I looked for a crystal among 13 films that contain aluminium with a minimum direct gap of 2.4 eV within 0.1 eV, calculating one candidate at a time with PBEsol in the unnamed plane-wave code. Below is the mean nearest-neighbour distance of each candidate, taken from earlier calculations.

| candidate | crystal structure | film | mean nearest-neighbour distance (Å) |
|---|---|---|---|
| Al3InSb3As(11-20) | R3m | 17.3 Å | 2.579 |
| NbAlO4(010) | Pbcn | 5.6 Å | 1.799 |
| ScAlN2(010) | Pna2_1 | 6.8 Å | 1.888 |
| AlGa4InAs6(010) | Cm | 12.2 Å | 2.451 |
| Al4GaAs5(010) | Cm | 4.0 Å | 2.395 |
| AlGaIn2Sb4(11-20) | P3m1 | 4.5 Å | 2.671 |
| SrAlGaSe4(101) | P4/nbm | 12.0 Å | 2.466 |
| AlAuAsBr(010) | Cc | 9.1 Å | 2.422 |
| Al2Ga3InSb6(10-10) | P31m | 13.1 Å | 2.651 |
| AlGa2SbAs2(11-20) | P3m1 | 4.1 Å | 2.437 |
| Al2In2PN3(010) | Cm | 7.0 Å | 1.962 |
| Al5GaN6(10-10) | P31m | 14.1 Å | 1.864 |
| Al2InAs2P(100) | I-4m2 | 8.1 Å | 2.431 |

The choice of candidates rests on earlier results for films that contain aluminium: those with a larger mean nearest-neighbour distance mostly have a smaller minimum direct gap.

I started with Al5GaN6(10-10). Its minimum direct gap comes out as 3.0 eV. Since the value is too high, the next choice is Al2In2PN3(010), whose mean nearest-neighbour distance is larger at 1.962 Å. The result is 1.1 eV. The last two results give a linear estimate of about 1.895 Å for the mean nearest-neighbour distance. Among the remaining candidates, ScAlN2(010) is nearest at 1.888 Å. It gives 2.4 eV. This is the crystal I was looking for, so the search ends here.